**Which of the single layers that contain oxygen has the required electron affinity?**

We are given 9 single layers that contain oxygen and wish to find one whose electron affinity lies within 0.10 eV of 4.46 eV. The electron affinity is computed for a single candidate at a time, with PBE in VASP. The table below gives the band gap of each candidate, taken from earlier calculations.

```
candidate	band gap (eV)
WO2	1.37
ZnH2O2	2.32
CaZnH4O4	2.84
V2Sn3O8	2.18
CdPO3	1.35
CaCdH4O4	2.84
H3ClO	5.91
Be2SnSe6O	1.43
CaHgH4O4	1.84
```

For single layers that contain oxygen, earlier results indicate that the electron affinity is mostly smaller where the band gap is larger. We let this steer the search.

1. Take CaCdH4O4 first. Its calculated electron affinity is 1.75 eV.
2. Since the value is too low, we choose CdPO3, with a smaller band gap of 1.35 eV, and obtain 6.25 eV.
3. Drawing a straight line through the two most recent results, we expect the target near a band gap of 1.94 eV. The closest remaining candidate is CaHgH4O4, at 1.84 eV, which yields 2.52 eV.
4. From a linear estimate, a band gap of about 1.59 eV should hit the target. Of the remaining crystals, Be2SnSe6O is closest at 1.43 eV, and its result is 4.51 eV.

With this result we have found the crystal sought, and the search ends.